Which strain along [111] under uniaxial stress brings the minimum direct gap of BP (zinc blende) to 3.39 eV? We accept anything within 0.02 eV. To find out, we run PBEsol in Quantum ESPRESSO 7.5. Nothing between the listed points is computed. The available settings are -3, -2, -1 and 0 %.

We start at -2 %. The result is 3.14 eV.

This falls short. One run cannot show the direction, so we check -3 %. It gives 3.02 eV.

A linear estimate from the last two points puts the target near +0.1 %. We run at 0 %, the closest available setting. That gives 3.38 eV.

This is close enough to 3.39 eV. We are done, after three runs.

This table puts every run from the text in one place. It keeps the order in which they ran.

```
strain (%)  minimum direct gap (eV)
-2                             3.14
-3                             3.02
0                              3.38
```